For MnFe2Co2Ni7 (Pmmm), we need the biaxial strain in the (001) plane at which its volume per atom comes to 10.789 Å³ within 0.020 Å³. We find it with PET-OMat-S runs in UPET. The available settings are -3, -2, -1 and 0 %, and runs are limited to these.

We start at 0 % and obtain 11.087 Å³. The value so far is too high. Since stretching a crystal usually gives it more volume, the next run uses −2 %, which gives 10.900 Å³.

Next, a linear estimate: about −3.2 %. The nearest available setting is −3 %, and it gives 10.780 Å³. Since this falls within the tolerance, no further run is needed.

The runs described above are listed below in the order they were made.

```json
[
  {"strain (%)": 0, "volume per atom (Å³)": 11.087},
  {"strain (%)": -2, "volume per atom (Å³)": 10.900},
  {"strain (%)": -3, "volume per atom (Å³)": 10.780}
]
```